The question is at which strain along [100] under uniaxial stress the uniaxial stress of SiGeSn2O8 (C2) reaches 0.272 GPa, within 0.020 GPa. This is answered by calculations with PBEsol in VASP 6.6.1. Calculations can be carried out at -3, -1.5, +1.5 and +3 % only.

Starting at -1.5 %, the result is -0.137 GPa. The value so far is too low. Since more stretching needs more tensile stress, the next run uses +3 %, which gives 0.263 GPa. With this, the tolerance is satisfied and the search was stopped.